Finding the pressure that gives Ti2O (CdI2 type) a wanted lattice parameter c

We want the lattice parameter c of Ti2O (CdI2 type) to come to 4.707 Å, within 0.003 Å, by changing the pressure. Calculations with PBEsol in VASP 6.6.1 show when it does. Only the settings 0, 2, 4 and 6 GPa are available for runs.

We start at 2 GPa and get 4.715 Å.

So far the result is too high. We know that pressure usually shortens the lattice parameters, so we move to 4 GPa and get 4.702 Å. Here the search ends without a match. The results for 2 GPa and 4 GPa bracket 4.707 Å, but neither is close enough. The best available is 4 GPa, giving 4.702 Å. Straight-line interpolation puts the target at about 3.2 GPa.